Finding a crystal with a chosen shear modulus among crystals of space group Amm2

Candidates are calculated one after another until one has a shear modulus of 110 GPa, within 6 GPa. The pool holds 16 crystals of space group Amm2. The method is PET-OMat-S in UPET.

Earlier calculations provide the mean nearest-neighbour distance for all candidates. The table gives them.

```
candidate      mean nearest-neighbour distance (Å)
Ti3VSi8                                     2.4859
Zn3GaNi3As                                  2.5472
In4SbAs2P                                   2.6577
VW2N3                                       2.1457
TiTaAl4                                     2.7266
TiAl4Ni                                     2.5963
ZnCdCu4Pb2Te8                               2.6612
In8Ge2Sb4SeS                                2.7298
ScInN2                                      2.2695
InAgSe2                                     2.6225
MnWB2                                       2.0385
Ni3PdIr2Si3                                 2.3315
GaB3P4                                      2.0251
Co5Pd                                       2.4691
Al8SiCS2N4                                  2.0231
Al3NiCuRu                                   2.5362
```

Among crystals of space group Amm2, a larger mean nearest-neighbour distance mostly goes with a lower shear modulus. This rule comes from earlier results. It is used to pick the next candidate. The calculation for ZnCdCu4Pb2Te8 comes first. Its shear modulus is 14 GPa. This is below the target. The next candidate should have a smaller mean nearest-neighbour distance. The choice is ScInN2 (2.2695 Å), which gives 108 GPa. With this result the search is complete after two runs. This crystal is the answer.